Reaching a chosen ionisation energy in SnS2 (single layer) by adjusting biaxial strain in its plane

Our aim is to tune the biaxial strain in its plane until the ionisation energy of SnS2 (single layer) equals 7.10 eV within 0.01 eV, with every step computed using LDA in GPAW. The settings available for the runs are limited to 0, +1.5, +3 and +4.5 %.

The search opens with a run at 0 %, and the result is 6.88 eV.

With the first setting at the end of the range giving a value that is too low, there is only one direction left in which to look. The search therefore continues with +3 %, which yields 7.10 eV. The result is close enough to the target value of 7.10 eV to fall within the tolerance, and the search is complete after two runs.